**Searching crystals of space group Fm-3m for a target minimum direct gap**

The aim is to find, among 11 crystals of space group Fm-3m, one whose minimum direct gap is 2.2 eV within 0.1 eV. Candidates are done one at a time, with PW91 in GPAW 26.7.0.

The candidates and their mean nearest-neighbour distances from earlier calculations are listed in the table.

| candidate | mean nearest-neighbour distance (Å) |
|---|---|
| Cs2SnCl6 | 2.766 |
| Cs2SnI6 | 3.207 |
| Sr2CaMoO6 | 2.153 |
| Sr2MoPbO6 | 2.193 |
| Cs2HfCl6 | 2.762 |
| Mg2OsH6 | 1.840 |
| Cs2SnBr6 | 2.947 |
| ScTaGe2O6 | 2.156 |
| Cs2PbCl6 | 2.846 |
| Cs2GeCl6 | 2.650 |
| ZrZnF6 | 2.017 |

The candidates are crystals of space group Fm-3m. In earlier results for such crystals, a larger mean nearest-neighbour distance mostly went with a smaller minimum direct gap. This rule guides the search.

The first calculation, for ScTaGe2O6, gives 1.6 eV.

Since this falls short of the target, the search moves to a smaller mean nearest-neighbour distance. ZrZnF6 has 2.017 Å and gives 6.4 eV.

A linear estimate from the last two results gives a mean nearest-neighbour distance of about 2.139 Å. The nearest remaining candidate is Sr2CaMoO6, with 2.153 Å. Its result is 2.1 eV.

Sr2CaMoO6 meets the target with 2.1 eV. That took three runs.